Density among crystals of space group P4/nmm

Which of 15 crystals of space group P4/nmm has a density of 7.45 g/cm³, within 0.20 g/cm³? The density is calculated with PBEsol in VASP 6.6.1, one candidate at a time.

Known values of mean atomic mass for all candidates:

| candidate | mean atomic mass (u) |
|---|---|
| CsMnSb | 103.20 |
| CaMnPb | 100.74 |
| KCaBi | 96.05 |
| BaHI | 88.41 |
| CaZr2Pb2 | 127.39 |
| CrWAsO | 81.69 |
| NbAsO5 | 35.40 |
| BaCrS2 | 63.36 |
| InBi | 161.90 |
| LuS2 | 79.70 |
| CaCuAs | 59.52 |
| CaGa2CdPd | 79.67 |
| AuRh | 149.94 |
| PrPdSb2 | 122.71 |
| LiTi | 27.40 |

The search draws on a trend seen earlier for crystals of space group P4/nmm: a higher mean atomic mass mostly comes with a higher density.

First, InBi is calculated. Its density is 9.18 g/cm³. To bring the value down, AuRh is chosen for its lower mean atomic mass of 149.94 u. It yields 16.30 g/cm³. Against expectation, AuRh moves the result away from the target. The mean atomic mass is therefore not the only factor, and further candidates follow. Since the value is above the target, the next candidate has a lower mean atomic mass: NbAsO5 at 35.40 u, giving 4.53 g/cm³. From a straight line through the last two points, the target lies at a mean atomic mass of about 63.82 u, so BaCrS2, the nearest remaining candidate at 63.36 u, is next and gives 4.58 g/cm³. Below target, so the search moves to KCaBi, with a higher mean atomic mass (96.05 u), and obtains 4.01 g/cm³. The result for KCaBi departs from the expected trend, which shows that the mean atomic mass is only a rough guide. The search proceeds. To bring the value up, CaZr2Pb2 is chosen for its higher mean atomic mass of 127.39 u. It yields 7.61 g/cm³. This is the crystal the search was looking for.